For BaCa2Ti3O9 (Cmmm), the pressure is varied until the density equals 4.65 g/cm³ within 0.01 g/cm³. Each run uses MACE-MPA-0 in MACE. The settings at which a run can be performed are 0, 1.5, 3, 4.5 and 6 GPa, and no intermediate values are available.

Starting point: 0 GPa, with a result of 4.58 g/cm³. With the result too low, the search turns to the side indicated by physics: pressure raises the density. Accordingly, 3 GPa is run next and returns 4.66 g/cm³. This is within the tolerance of the target, and the search stops after two runs. By interpolation, the value would equal 4.65 g/cm³ exactly at about 2.63 GPa.